This search aims to find which of 12 crystals of four elements reaches a bulk modulus of 130 GPa, to within 5 GPa. The calculations use SevenNet-0+D3(BJ) in SevenNet 0.13.0, one crystal after another.

For every candidate, the volume per atom is known from previous calculations, as the following table shows.

```
candidate           volume per atom (Å³)
Bi4S4I3Cl (Pm)                     28.77
AlGaSbN3 (Cc)                      12.92
Cs3Na3Br2O2 (Fmmm)                 28.73
Sc3AlIn2N6 (C2/m)                  11.19
SbI3Cl3F5 (P1)                     26.57
Ga2In2TeSe3 (P3m1)                 28.39
ZrSiN2O (Cc)                       15.65
LaY2NbO7 (Cmcm)                    13.71
Si4SN4O (Cm)                       12.43
SrLi3AlTe4 (P-43m)                 30.27
Mg2Zn3Cd2Te7 (R3m)                 31.31
MgZnGeO4 (Cm)                      12.03
```

Past results for crystals of four elements suggest that a larger volume per atom mostly comes with a lower bulk modulus. The search leans on that tendency when picking candidates. The search starts with Sc3AlIn2N6, which gives 205 GPa. The value lies above the target. A larger volume per atom is needed, and SbI3Cl3F5, with 26.57 Å³, gives 10 GPa. Joining the last two results with a straight line points to a volume per atom of about 17.11 Å³. Among those still untried, ZrSiN2O (15.65 Å³) is nearest, and its result is 116 GPa. Following a straight line through the last two points leads to a volume per atom of about 14.21 Å³. The best match left is LaY2NbO7, with 13.71 Å³, and the calculation returns 135 GPa. With that, the target of 130 GPa is met within the tolerance, and the search has found its crystal after four runs.